The goal is the thickness of a hydrogen-capped film with (110) faces that brings the electron affinity of GeSn (zinc blende) to 3.6 eV, within 0.1 eV. We calculate with PBE in SIESTA. For this question, the data set offers runs at 4.4, 6.6, 8.8 and 11 Å and nowhere else.

Starting at 8.8 Å, the calculation gives 3.9 eV. That is too high, and one run does not show which way to go, so a second run follows at 11 Å. It gives 4.1 eV. The value moves away from the target. We switch direction and run at 6.6 Å, which yields 3.6 eV. With this result inside the tolerance, the search is complete.

All runs mentioned above appear in the table below, from first to last.

| thickness (Å) | electron affinity (eV) |
|---|---|
| 8.8 | 3.9 |
| 11 | 4.1 |
| 6.6 | 3.6 |